## Finding the share of Ir replaced by Ni at which Ir (fcc) reaches a given volume per atom

Here it is shown how the share of Ir replaced by Ni can be found at which the volume per atom of Ir (fcc) equals 10.3 Å³ to within 0.2 Å³. Each run is a calculation with PBEsol in GPAW 26.7.0. Calculations can be run only at the following settings: 0, 25, 50 and 100 %.

First, the calculation is run at 0 %, giving 14.0 Å³. The search was started at an extreme setting, and the result came out too high. Only one direction is left open. With 25 %, the next run yields 13.3 Å³.

Moving in the same direction as before, the next run is made at 50 %. This is done because the last step went the right way but not far enough. It gives 12.3 Å³. By a linear estimate through the last two points, about 100 % would be needed. The run is therefore made at 100 %, the nearest available setting, and gives 10.4 Å³. The difference from the target, 10.3 Å³, is now within the tolerance, so the search can be ended.